At which biaxial strain in the (001) plane does the mean nearest-neighbour distance of Ga3In2As5 (Imm2) reach 2.5134 Å, within 0.0010 Å? We answer this with PBE calculations in VASP. The calculations can be set up for the following settings and no others: -2.4, -1.6, -0.8 and 0 %.

We start at 0 % and obtain 2.5283 Å.

The value so far is too high. Since stretching a crystal usually moves its atoms apart, the next run uses -1.6 %. It gives 2.5137 Å. This meets the target of 2.5134 Å within the tolerance, and the search stops.